**Finding the right pressure for a target lattice parameter a in NiAgAsCl (R3m)**

For NiAgAsCl (R3m), I searched for the pressure that sets its lattice parameter a to 2.977 Å, within 0.010 Å, using PBEsol in VASP 6.6.1. Only the following settings could be computed: 0, 5, 10 and 20 GPa.

At 0 GPa, the result is 3.264 Å. So far the value was too high. It is well established that pressure usually shortens the lattice parameters, so the next setting to try was 5 GPa, and it gave 3.165 Å. The linear estimate from the last two runs is about 14.5 GPa. The nearest setting I can use is 10 GPa, which gives 3.090 Å. Fitting a straight line to the last two runs points to about 17.5 GPa. The nearest setting, 20 GPa, gives 2.980 Å. That result lies within the tolerance, so four runs were all it took.

The table below lists every run I have just described, in the order in which I carried them out.

```
pressure (GPa)  a (Å)
0               3.264
5               3.165
10              3.090
20              2.980
```